Goal: find the biaxial strain in the (0001) plane that brings the density of ZnCdSe2 (R3m) to 5.564 g/cm³, give or take 0.010 g/cm³. Method: PBE+D3(BJ), code: GPAW 26.7.0. Calculations can be done at -1, 0, +1 and +2 %, and at no other setting.

At 0 % the result is 5.491 g/cm³. The value so far is too low. Since stretching a crystal usually lowers its density, the next setting to try is -1 %, which gives 5.559 g/cm³. That is close enough to 5.564 g/cm³ to count, so the search ends after two runs.